Which of 13 germanium-doped crystals has a substitution energy of 1.15 eV, within 0.10 eV? We calculate the substitution energy one candidate at a time with PBEsol in VASP 6.6.1.

Earlier calculations give the distance to the site's neighbours of each candidate, as the following table lists.

| candidate | crystal structure | defect | mean distance to neighbours (Å) |
|---|---|---|---|
| Al6Ga | R-3m | Ge-doped, cell of 28 atoms | 2.862 |
| Nb2AsC | P6_3/mmc | Ge-doped, cell of 32 atoms | 2.665 |
| AlGa2In3As6 | P-4m2 | Ge-doped, cell of 24 atoms | 2.533 |
| GaAlN2 | P3m1 | Ge-doped, cell of 32 atoms | 1.957 |
| W2MoSi6 | Fmmm | Ge-doped, cell of 27 atoms | 2.637 |
| Ga4AsP3 | R3m | Ge-doped, cell of 32 atoms | 2.405 |
| ZnSiN2 | R3m | Ge-doped, cell of 28 atoms | 1.762 |
| Al5GaN6 | P3m1 | Ge-doped, cell of 48 atoms | 1.967 |
| AlRu | P4/mmm | Ge-doped, −2.4% biaxial strain in the (001) plane, cell of 32 atoms | 2.532 |
| Al4BSbAs4 | Cm | Ge-doped, cell of 30 atoms | 2.552 |
| GaInP2 | Pm | Ge-doped, cell of 24 atoms | 2.492 |
| Ti2NbAl9 | C2/m | Ge-doped, cell of 36 atoms | 2.816 |
| Cu3AsS4 | P-43m | Ge-doped, cell of 32 atoms | 2.275 |

To choose candidates, we use a trend from earlier results: among germanium-doped crystals, a larger distance to the site's neighbours mostly comes with a lower substitution energy.

The first candidate is Ge-doped Ti2NbAl9, and its substitution energy comes out as -0.10 eV. The value lies below the target, so the next candidate has a smaller distance to the site's neighbours: Ge-doped GaInP2 at 2.492 Å, giving 1.40 eV. Fitting a straight line to the last two results places the target at a distance to the site's neighbours of about 2.546 Å. Ge-doped Al4BSbAs4, at 2.552 Å, is the closest of those left, and its result is 1.07 eV. That matches the target 1.15 eV within the tolerance, and the search stops at this crystal after three runs.